A chosen band gap for AlInSbP (Pmm2), reached by varying the strain along [100] under uniaxial stress

At which strain along [100] under uniaxial stress does the band gap of AlInSbP (Pmm2) reach 0.41 eV, within 0.01 eV? Calculations with PBE+D3 in Quantum ESPRESSO 7.5 should answer this. All structures had been relaxed with PBEsol before these calculations. The available settings are 0, +0.75, +1.5 and +2.25 %, and no others.

A first run at +2.25 % comes out at 0.46 eV. We started at the end of the range, and the result came out too high. That leaves settings on one side only. Next is +0.75 %, which gives 0.37 eV.

Going by a straight line through the last two results, the target should be near +1.42 %. At +1.5 %, the nearest setting, we get 0.41 eV. That matches 0.41 eV within the tolerance, so no more runs are needed.